# Searching crystals of space group I4mm for a target volume per atom

Which of these 16 crystals of space group I4mm has a volume per atom of 13.34 Å³, within 0.30 Å³? The volume per atom is calculated for one candidate at a time with MACE-MPA-0 in MACE. The mean atomic mass of each candidate is known in advance and listed here.

| candidate | mean atomic mass (u) |
|---|---|
| BaNi2AsP | 72 |
| Ba3Ti4PbO12 | 50 |
| La4Zn8As3PC4 | 69 |
| AlCoAg | 65 |
| Ni4SiGe3 | 60 |
| CoPtRuSi6 | 58 |
| LaGa3Cu | 82 |
| InNiCu | 79 |
| TaNbMoC3 | 68 |
| TiTa3VC5 | 70 |
| ScBiSO2 | 64 |
| TaNbW3 | 165 |
| HfTiPb2O6 | 74 |
| BaCaHf2O6 | 63 |
| SnPb3O4 | 101 |
| SrCaRuO4 | 42 |

We can use a trend seen before in crystals of space group I4mm: a higher mean atomic mass mostly comes with a larger volume per atom. It points to the next candidate.

The first candidate is BaNi2AsP. Its volume per atom comes out at 19.29 Å³. The result is too high. We move to SrCaRuO4, whose mean atomic mass is lower at 42 u, and get 13.45 Å³. This crystal meets the target, and we stop.